For CoRh (WC type), we look for the biaxial strain in the (11-20) plane at which the density equals 10.349 g/cm³ within a tolerance of 0.010 g/cm³. The answer is found by running PBE calculations in CP2K at several settings. Calculations in this data set can be run only at 0, +0.5, +1 and +1.5 %, and no intermediate settings are available.

The search begins at +1.5 %, where the result is 10.208 g/cm³. The value so far was too low, and since stretching a crystal usually lowers its density, the search moved to +1 %, which gave 10.277 g/cm³. From a straight line through the previous two points, the target should lie at about +0.48 %. The run at +0.5 %, the closest setting available, returns 10.345 g/cm³. That result lies close enough to the target of 10.349 g/cm³, and no further runs were needed.